Which of 9 films with (10-10) faces has an electron affinity of 2.691 eV, within 0.060 eV? To answer this, I calculated the electron affinity of one candidate after another with LDA in SIESTA. I took the geometries from a prior relaxation with PBE.

From earlier calculations, I have the following values of band gap for the candidates.

```
candidate             crystal structure             film  band gap (eV)
SiC(10-10)                       P6_3mc  8.0 Å, H-capped            2.7
GaAs(10-10)                    wurtzite           10.5 Å            0.9
Rb2SnF6(10-10)                    P-3m1           21.4 Å            4.8
ZnSe(10-10)                    wurtzite            3.5 Å            2.5
ZnS(10-10)                       P6_3mc            7.8 Å            0.8
Zn3Cd3TeSe3S2(10-10)               P31m           12.6 Å            1.5
HgTe(10-10)                      P3_221           11.0 Å            1.0
Sc2AlN3(10-10)                    P-3m1            5.4 Å            1.7
MgO(10-10)                     wurtzite           11.5 Å            2.7
```

For films with (10-10) faces, earlier calculations show that the electron affinity mostly falls as the band gap rises: a larger band gap usually comes with a smaller electron affinity. This guided my choice.

For the first candidate, Zn3Cd3TeSe3S2(10-10), the calculation gives 4.279 eV. Because this is too high, I picked Rb2SnF6(10-10) next, with a larger band gap (4.8 eV). The calculation yields 2.668 eV. With this result, the crystal meets the target value 2.691 eV, and no further candidates were needed.